The goal is to find, among 12 crystals that contain indium, one with a band gap of 0.728 eV to within 0.100 eV. We compute the band gap candidate by candidate, using PBEsol in VASP 6.6.1.

Here is the mean nearest-neighbour distance for every candidate, taken from earlier calculations:

```
candidate             mean nearest-neighbour distance (Å)
Al5Ga2InSb2As6 (Pm)                                  2.49
AlIn2Sb2P (Cm)                                       2.53
In4SbAs3 (Amm2)                                      2.66
VIn2PO8 (Amm2)                                       1.70
Y2Sc4Al3InN10 (C2/m)                                 2.16
InNO3 (R3m)                                          1.58
InCu4Ag (F-43m)                                      2.59
In2BAsP2 (I-4m2)                                     2.33
InCuAu2 (P4/mmm)                                     2.84
LiInPtSn (F-43m)                                     2.85
MgAlInO4 (R3m)                                       1.94
Ga5InAs2P4 (P1)                                      2.38
```

Going by earlier results for crystals that contain indium, those whose mean nearest-neighbour distance is larger mostly have a band gap that is smaller. That steers the next pick.

The first candidate is InCu4Ag, and it gives 0.000 eV.

This undershoots. The search turns to In2BAsP2, whose mean nearest-neighbour distance is smaller at 2.33 Å. The result is 0.000 eV.

The result lies below the target. The next candidate therefore has a smaller mean nearest-neighbour distance, namely MgAlInO4 at 1.94 Å, and gives 2.567 eV.

A straight line through the last two results puts the target at a mean nearest-neighbour distance of about 2.22 Å. Of the candidates left, Y2Sc4Al3InN10 is nearest, at 2.16 Å, and gives 0.917 eV.

Between 2.16 Å and 2.33 Å: that's the mean nearest-neighbour distance the wanted crystal should have, judging by the results and the rule we followed. Unfortunately, none of the untried candidates has a mean nearest-neighbour distance in that interval, so there's nothing left to pick. Of the four runs we made, the one that got nearest was for Y2Sc4Al3InN10, at 0.917 eV.